Question: at what thickness of a film with (100) faces is the mean nearest-neighbour distance of PtGe2 (Pnnm) equal to 2.449 Å, within 0.001 Å? Method: PET-OMAD-S calculations with UPET. Keep in mind that runs can be done at 5.8, 8.6, 11.5 and 14.4 Å and nowhere in between.

The search begins at 14.4 Å, which gives 2.464 Å.

The first result, taken at an end of the range, was too high. That leaves settings on one side only, so we go on with 11.5 Å, which yields 2.456 Å.

The step helped but was too short. Continuing to 8.6 Å gives 2.449 Å.

That is close enough to 2.449 Å, so we stop.